## Screening crystals of space group Pm by effective hole mass

Which of 13 crystals of space group Pm has an effective hole mass of 0.9 mₑ, within 0.1 mₑ? To find out, I calculated the effective hole mass of the candidates one at a time with PBEsol in GPAW 26.7.0.

For each candidate, the minimum direct gap has been calculated previously and is given in the following table.

| candidate | minimum direct gap (eV) |
|---|---|
| GaAlSb2 | 0.43 |
| CsGeI2F | 0.90 |
| LaYH2O4 | 4.03 |
| ZnAl2SiN4 | 2.39 |
| Y2Al3B3N8 | 1.30 |
| Si9Ge7 | 0.52 |
| Zr3HfO8 | 4.37 |
| MgCd5Se3S3 | 0.91 |
| SiGe2SnO8 | 1.71 |
| Zn4SeS3 | 1.76 |
| Zn2Cd2Se3S | 0.88 |
| TaNbV2O10 | 1.44 |
| SiGeSn2O8 | 1.49 |

To choose the next candidate, I relied on earlier results for crystals of space group Pm: those with a larger minimum direct gap mostly show a larger effective hole mass.

The first calculation, for Zn4SeS3, gave 0.4 mₑ. This value is too low. A larger minimum direct gap was called for, so I chose ZnAl2SiN4, at 2.39 eV, which gave 0.9 mₑ. This is the crystal sought. The search took two runs in total.